Finding the share of Ni replaced by Pd that gives Fe2CoNi (Pmma) the wanted density

Goal: find the share of Ni replaced by Pd at which Fe2CoNi (Pmma) has a density of 9.38 g/cm³, give or take 0.03 g/cm³. Method: PBEsol in VASP 6.6.1. The runs are limited to the following settings: 0, 25, 50, 75 and 100 %.

Starting at 0 % gives 8.87 g/cm³.

First run: an extreme setting, and the value is too low. There is nothing further out in that direction, so the search moves the other way. 25 % gives 9.04 g/cm³.

A linear estimate gives about 75 %. The closest available setting is 75 %, with 9.39 g/cm³.

Close enough to the target of 9.38 g/cm³. Done after three runs.